A target transverse speed of sound among crystals with the wurtzite structure

Problem: which of 10 crystals with the wurtzite structure has a transverse speed of sound of 1.7 km/s, within 0.1 km/s? The transverse speed of sound is calculated with WC in GPAW, one candidate at a time.

From earlier calculations, the volume per atom of every candidate is known. The values are:

\begin{tabular}{lr}
\hline
candidate & volume per atom (Å³) \\
\hline
GaAs & 23.01 \\
CdTe & 33.94 \\
ZnTe & 27.78 \\
AlAs & 22.94 \\
BeTe & 22.11 \\
GaP & 20.59 \\
BP & 11.57 \\
AlP & 20.50 \\
MgTe & 33.35 \\
HgTe & 34.66 \\
\hline
\end{tabular}

Among crystals with the wurtzite structure, a larger volume per atom has mostly gone with a lower transverse speed of sound in earlier results. The search uses this as a guide.

1. The first candidate is ZnTe. Its transverse speed of sound comes out at 2.0 km/s.
2. Too high. Next is a crystal with a larger volume per atom, namely MgTe (33.35 Å³), which gives 1.7 km/s.

The result is within the tolerance, so this is the crystal that was looked for.